For Si2GeSn (P-4m2), we vary the biaxial strain in the (001) plane and calculate the minimum direct gap with PBE in FLEUR until it meets 0.308 eV, within 0.005 eV. The crystal structures come from a prior relaxation with PBEsol. The available runs cover -2, -1, 0 and +1 % and no other settings.

At +1 %, the first calculation yields 0.208 eV. The opening run at the extreme setting falls short of the target. This leaves settings on one side only, and 0 % comes next, with a result of 0.249 eV.

A linear estimate from the last two runs puts the target near -1.4 %. We run at -1 %, the closest available setting, and obtain 0.279 eV. A straight line through the two latest results meets the target near -2.0 %, so the next run uses -2 % and returns 0.308 eV. This lies within the tolerance of the target, so the search ends here.

The runs described above appear below in the order in which they were carried out.

```json
[
  {"strain (%)": 1, "minimum direct gap (eV)": 0.208},
  {"strain (%)": 0, "minimum direct gap (eV)": 0.249},
  {"strain (%)": -1, "minimum direct gap (eV)": 0.279},
  {"strain (%)": -2, "minimum direct gap (eV)": 0.308}
]
```